This brief looks among 11 crystals of four elements for one with a formation energy of -1.785 eV/atom, with a tolerance of 0.090 eV/atom. Runs use r2SCAN in VASP, one candidate at a time. Earlier calculations supply the following mean nearest-neighbour distances for the candidates.

```json
[
  {"candidate": "Ta2Nb3C2N3", "structure": "Amm2", "mean nearest-neighbour distance (Å)": 2.23},
  {"candidate": "HfTi2CN2", "structure": "Imm2", "mean nearest-neighbour distance (Å)": 2.15},
  {"candidate": "RbMg4As2P", "structure": "P4/mmm", "mean nearest-neighbour distance (Å)": 2.76},
  {"candidate": "ZrSiPb2O6", "structure": "Amm2", "mean nearest-neighbour distance (Å)": 1.92},
  {"candidate": "Sc2TaN3O", "structure": "Immm", "mean nearest-neighbour distance (Å)": 1.95},
  {"candidate": "Bi3SbTe5Se", "structure": "Cm", "mean nearest-neighbour distance (Å)": 3.02},
  {"candidate": "BaCaZr2O6", "structure": "Amm2", "mean nearest-neighbour distance (Å)": 2.16},
  {"candidate": "AlGaIn2Sb4", "structure": "I-42m", "mean nearest-neighbour distance (Å)": 2.72},
  {"candidate": "Pb4Te2SeS", "structure": "P3m1", "mean nearest-neighbour distance (Å)": 2.97},
  {"candidate": "Ta5NbPtIr", "structure": "Pmm2", "mean nearest-neighbour distance (Å)": 2.64},
  {"candidate": "Cs4Sn3PbBr12", "structure": "Im-3m", "mean nearest-neighbour distance (Å)": 3.16}
]
```

Guide for the choice: in earlier results for crystals of four elements, crystals with a larger mean nearest-neighbour distance have mostly had a higher formation energy.

I start with AlGaIn2Sb4, which gives -0.231 eV/atom. Too high. I pick HfTi2CN2, with a smaller mean nearest-neighbour distance of 2.15 Å, and get -1.705 eV/atom. That puts it within the tolerance of the target, so this is the crystal sought, found after two runs.